The aim is to identify which of 10 crystals of three elements has a maximum zone-centre phonon frequency without LO shift of 723.78 cm⁻¹ within 30.00 cm⁻¹. Candidates are calculated one after another with SevenNet-l3i5 in SevenNet.

Before the search, the mean atomic mass of each candidate is already available, as shown in the following table.

\begin{tabular}{lrr}
\hline
candidate & structure & mean atomic mass (u) \\
\hline
CsB3C5 & Amm2 & 25 \\
Fe8Co7Pt & P4/mmm & 66 \\
La2Si2O7 & Cmc2\_1 & 41 \\
Ti3AlN2 & P6\_3/mmc & 33 \\
CoNi2Ru & Cc & 69 \\
Zn5HgTe6 & P3m1 & 108 \\
Nb3V3As2 & R32 & 73 \\
Na2Sn2O5 & P4/mmm & 40 \\
Ni3RuSi8 & P4/mmm & 42 \\
FePtP & P-62m & 94 \\
\hline
\end{tabular}

Earlier results for crystals of three elements show that those with a higher mean atomic mass mostly have a lower maximum zone-centre phonon frequency without LO shift. This is used to guide the choice of candidates.

The search starts with Fe8Co7Pt, which gives 363.92 cm⁻¹.

The last result falls short of the target. A candidate with a lower mean atomic mass is therefore calculated: Na2Sn2O5 (40 u), which yields 720.64 cm⁻¹.

The search ends here, since this crystal reaches the target of 723.78 cm⁻¹ within the tolerance after two runs.